## Finding the biaxial strain in the (001) plane that gives WO3 (P4/nmm) its target maximum zone-centre phonon frequency without LO shift

We want the biaxial strain in the (001) plane at which the maximum zone-centre phonon frequency without LO shift of WO3 (P4/nmm) comes to 1113.78 cm⁻¹, give or take 6.00 cm⁻¹, and we are finding it with LDA in VASP. We can carry out the calculations at -1.6, -0.8, 0, +0.8 and +1.6 %, and at no other settings.

Starting from -0.8 %, we get 1084.06 cm⁻¹.

Too low so far. To see which way the value moves, we ran a second point at -1.6 % and got 1110.97 cm⁻¹.

This is close enough to the target of 1113.78 cm⁻¹, and we stop after two runs.